Finding the pressure at which NbAl6W (P4/mmm) reaches a given minimum optical phonon frequency

A value of the pressure is looked for at which the minimum optical phonon frequency of NbAl6W (P4/mmm) lies within 1.00 cm⁻¹ of 126.70 cm⁻¹. The calculations are done in the unnamed plane-wave code with PBEsol. Calculations can be run only at the following settings: 0, 4, 8, 12 and 16 GPa.

To begin with, a calculation is made at 0 GPa. It gives 121.42 cm⁻¹. The search was started at an extreme setting, and the result came out too low. Only one direction is left open. With 8 GPa, the next run yields 132.15 cm⁻¹.

If a straight line is drawn through the last two results, the target is reached at about 3.9 GPa. The run is made at the nearest available setting, 4 GPa, and gives 127.09 cm⁻¹. The target is therefore met within the tolerance, and the search ends here after three runs.